The question is at which biaxial strain in the (100) plane the mean nearest-neighbour distance of Si2C (C2/m) equals 1.805 Å, to within 0.001 Å. It is answered by PBE calculations carried out in VASP 6.6.1. Runs are available only at the following settings: -2.4, -1.6, -0.8 and 0 %.

Run 1, at 0 %: 1.819 Å. The current result is too high. It is known that stretching a crystal usually moves its atoms apart. Accordingly, -0.8 % is chosen next. Result: 1.813 Å.

From a linear estimate the target lies at about -1.87 %. At -1.6 %, the nearest available setting, the value is 1.809 Å. A straight line through the last two runs reaches the target at about -2.40 %. The nearest available setting is -2.4 %, which gives 1.805 Å. This is within the tolerance, and the search ends.

All runs described above are listed below in order of execution.

```json
[
  {"strain (%)": 0, "mean nearest-neighbour distance (Å)": 1.819},
  {"strain (%)": -0.8, "mean nearest-neighbour distance (Å)": 1.813},
  {"strain (%)": -1.6, "mean nearest-neighbour distance (Å)": 1.809},
  {"strain (%)": -2.4, "mean nearest-neighbour distance (Å)": 1.805}
]
```